# Searching crystals of space group Fmmm for a target volume per atom

Our task is to find, among 12 crystals of space group Fmmm, a crystal with a volume per atom of 13.9 Å³, within 0.7 Å³. Each candidate is calculated in turn with PBE, using VASP 6.6.1.

The table below lists the mean atomic mass of every candidate, which is known in advance.

| candidate | mean atomic mass (u) |
|---|---|
| In2TeS | 97 |
| Co2PbCO | 71 |
| W4Mo | 166 |
| Sr3Fe8B6 | 46 |
| HoY2Mn8Ge6 | 72 |
| AlCuRh | 64 |
| Cs3Rb3Br2O2 | 85 |
| Fe2Pd | 73 |
| MnSnBi | 128 |
| InTlAsBr | 119 |
| FeSb2 | 100 |
| AlCuPt | 95 |

For crystals of space group Fmmm, earlier results suggest that the mean atomic mass and the volume per atom tend to rise together: a higher mean atomic mass mostly comes with a larger volume per atom. This helps us choose among the candidates.

The search opens with W4Mo, whose calculated volume per atom is 16.1 Å³. Since the result is too high, MnSnBi comes next. Its mean atomic mass of 128 u is lower. The calculation gives 22.7 Å³. The rule of thumb fails for MnSnBi, whose result lies further from the target, and this reminds us that the mean atomic mass is not the only influence. We carry on with the search. As the last result is too high, we pick In2TeS, whose mean atomic mass of 97 u is lower, and find 30.9 Å³. The result for In2TeS moved away from the target, against the rule of thumb, so the mean atomic mass is evidently not all that counts. We nevertheless continue the search. As the last result is too high, we pick AlCuRh, whose mean atomic mass of 64 u is lower, and find 14.1 Å³. This crystal thus meets the target of 13.9 Å³ within the tolerance, and the search is complete after four runs.